I looked for the pressure at which the band gap of GaIn3Se2S2 (P3m1) reaches 0.48 eV, within 0.01 eV, by calculating it with LDA in GPAW. Before these calculations, I relaxed all structures with PBE+D3(BJ). Only 0, 1.5, 3 and 6 GPa can be used as settings.

I started at 1.5 GPa, which gives 0.40 eV. The first result lies below the target. To find out which way to go, I made a second run at 0 GPa and obtained 0.37 eV. A straight line through the last two runs reaches the target at about 5.5 GPa. The nearest available setting is 6 GPa, which gives 0.66 eV. Since the results at 1.5 GPa and 6 GPa bracket the target, the next run was at 3 GPa, between the two. It yields 0.48 eV. The value is within the tolerance, so the search was complete after four runs.